Among 12 crystals of space group Cmmm, we look for one with a volume per atom of 11.864 Å³ within 0.200 Å³, calculating candidates one at a time with optB88-vdW in SIESTA 5.4.2. Known values of mean atomic mass for the candidates are given below.

```
candidate   mean atomic mass (u)
ScAl2InN4                   33.7
TiBr2F2                     49.1
WSi                        106.0
Zr3NbC4                     51.8
Zn2PbO4                     57.4
ZrTiO4                      33.8
LiNb2O5                     34.1
ZrTi2TaSi4                  60.0
YTaO4                       55.6
YIr2ReSi2                  119.3
HfTiN                       80.1
AuBiH4                      68.3
```

Among crystals of space group Cmmm, a higher mean atomic mass has mostly gone with a larger volume per atom in earlier results. The choice is guided by this.

The first candidate, YTaO4, gives 13.432 Å³. A lower mean atomic mass should lower the result, so TiBr2F2 (49.1 u) is calculated next, giving 24.361 Å³. Against the rule of thumb, TiBr2F2 moved the result away from the target. The mean atomic mass is evidently not the only factor, and the search goes on. Being too high, the result calls for a lower mean atomic mass. ScAl2InN4, with 33.7 u, gives 10.749 Å³. From the last two results, a straight line suggests a mean atomic mass of about 35.0 u. LiNb2O5, with 34.1 u, is nearest among the rest and gives 12.354 Å³. The value exceeds the target, so ZrTiO4, with a lower mean atomic mass of 33.8 u, comes next and gives 11.826 Å³. This is the crystal sought, and the search ends.